Finding the biaxial strain in the (100) plane that gives RbFeTe2 (C2/c) the wanted volume per atom

For RbFeTe2 (C2/c), we look for the biaxial strain in the (100) plane at which the volume per atom comes to 35.48 Å³, allowing 0.02 Å³ either way. We use PET-OMat-S in UPET for each calculation. We can only run the calculations at the following settings: -1.5, -0.75, 0, +0.75 and +1.5 %. Values in between are not available.

The first run, at 0 %, gives 35.70 Å³. Our result is too high, so we need to move the setting. We know that stretching a crystal usually gives it more volume. That points us to −0.75 %, which gives 35.59 Å³. A linear estimate based on the last two runs points to about −1.50 %. At −1.5 %, the nearest available setting, the result is 35.47 Å³. We have hit the target of 35.48 Å³ closely enough, so no more runs are needed. In total the search took three runs.